Among 9 crystals of space group P3m1, which one has an effective electron mass close to 0.131 mₑ? We accept anything within 0.010 mₑ. Each run is an LDA calculation in SIESTA. The table below lists the minimum direct gap for each candidate. These values come from earlier calculations.

| candidate | minimum direct gap (eV) |
|---|---|
| ZnPbSeS | 1.30 |
| LiAlS2 | 1.54 |
| NaLi5Sb2 | 1.52 |
| MgCdHgTe3 | 0.51 |
| CdPbSeS | 1.58 |
| Mg3TeSeS | 1.47 |
| AlGaInAs3 | 0.31 |
| Ca2BiI | 1.71 |
| Ga2CS | 1.47 |

We can lean on earlier results for crystals of space group P3m1. In those, the effective electron mass is mostly larger where the minimum direct gap is larger. So we pick candidates with that in mind. The first candidate is CdPbSeS. Its effective electron mass comes out at 0.365 mₑ. Too high. We move to ZnPbSeS, whose minimum direct gap is smaller at 1.30 eV. That gives 0.349 mₑ. The value is above the target. Next comes a crystal with a smaller minimum direct gap: MgCdHgTe3, at 0.51 eV. Its result is 0.045 mₑ. Let me write down the range: 0.51 eV to 1.30 eV. That is where the minimum direct gap of the crystal we want should fall, given the rule and the results so far. Next to it go the untried candidates. None of them fits inside the range. The search closes after three runs, with MgCdHgTe3 nearest at 0.045 mₑ.